## Finding the strain along [11-20] under uniaxial stress that gives InAgO2 (R-3m) the wanted volume per atom

Question: at which strain along [11-20] under uniaxial stress does InAgO2 (R-3m) reach a volume per atom of 14.42 Å³, to within 0.01 Å³? The answer comes from PBEsol calculations run in the unnamed code. Runs exist for -3, -2, -1 and 0 % and for no other settings.

Starting at 0 %, we get 14.63 Å³. So far the result is too high. We know that stretching a crystal usually gives it more volume, so the search moves to -2 %. That run gives 14.49 Å³.

Drawing a straight line through the last two results puts the target near -3.0 %. The nearest setting we can use is -3 %, with a result of 14.42 Å³. That meets the target: at -3 % the value is 14.42 Å³, after three runs.